Searching crystals that contain lead for a target elastic constant C13

Here there are 8 crystals that contain lead, and the goal is the one whose elastic constant C13 comes to 58.1 GPa, within 0.8 GPa. Each candidate is calculated separately with PBEsol, using ABINIT 10.8.3.

The earlier calculations give us the formation energy of every candidate, as the table shows:

| candidate | structure | formation energy (eV/atom) |
|---|---|---|
| CdPbSe2 | R-3m | -0.5020 |
| Ba2ZrPbO6 | P4/mmm | -2.5424 |
| Ta2PbO6 | P-31m | -2.5808 |
| MgPb2SeS2 | P-3m1 | -0.7909 |
| CaPbF4 | R-3m | -3.1719 |
| CaPb2Bi2 | P-3m1 | -0.2263 |
| SnPb2SeS2 | P-3m1 | -0.5130 |
| Nb2PbO6 | P-31m | -2.4200 |

For crystals that contain lead, earlier results show that the formation energy and the elastic constant C13 mostly move in opposite directions, with a higher formation energy going along with a lower elastic constant C13, and that guides the search.

Our first pick is CaPbF4. It comes out at 64.2 GPa. We're above the target, so we pick Ta2PbO6, whose formation energy of -2.5808 eV/atom is higher. That gives 59.0 GPa. The linear estimate from the last two results is a formation energy of about -2.4785 eV/atom. Of those left, Nb2PbO6 is nearest, with -2.4200 eV/atom, and it comes out at 57.7 GPa. With that result, close to 58.1 GPa, this crystal is the one the search was looking for.